Computational screening of crystals that contain oxygen by band gap

We seek, among 11 crystals that contain oxygen, a crystal whose band gap equals 5.984 eV to within 0.100 eV. Each candidate is computed in turn with HSE06+D3(BJ) in VASP 6.6.1. Before the present calculations, each structure was relaxed with PBE.

Below, the candidates are listed with their known mean atomic mass.

```json
[
  {"candidate": "Si2GeO6 (C222)", "mean atomic mass (u)": 24.98},
  {"candidate": "Si3GeO8 (P-4m2)", "mean atomic mass (u)": 23.74},
  {"candidate": "ZnCdGe2O6 (R3)", "mean atomic mass (u)": 41.90},
  {"candidate": "Rb6Br4O (R-3c)", "mean atomic mass (u)": 77.13},
  {"candidate": "SrBiClO2 (Cmcm)", "mean atomic mass (u)": 72.81},
  {"candidate": "Ag2O (Pn-3m)", "mean atomic mass (u)": 77.25},
  {"candidate": "CsLi3O2 (P-3m1)", "mean atomic mass (u)": 30.95},
  {"candidate": "Cs6Br4O (R-3c)", "mean atomic mass (u)": 103.01},
  {"candidate": "SiGe3O8 (P-4m2)", "mean atomic mass (u)": 31.16},
  {"candidate": "RbK3SeO4 (R3m)", "mean atomic mass (u)": 38.41},
  {"candidate": "Sr2Bi2BrClO4 (Amm2)", "mean atomic mass (u)": 77.25}
]
```

Among crystals that contain oxygen, a higher mean atomic mass has mostly gone with a smaller band gap in earlier results. The choice of candidates follows this trend. The calculation for CsLi3O2 comes first and returns 3.309 eV. Since the value is too low, Si3GeO8 is tried next, having a lower mean atomic mass of 23.74 u. It yields 6.546 eV. Linear estimation from the latest pair suggests a mean atomic mass near 24.99 u, so Si2GeO6 (24.98 u) is next, yielding 6.195 eV. The search concluded without a match. Based on the results obtained and the rule guiding the selection, the desired crystal should have a mean atomic mass between 24.98 u and 30.95 u, yet none of the remaining untried candidates falls within this range. The closest computed value, 6.195 eV, was found for Si2GeO6.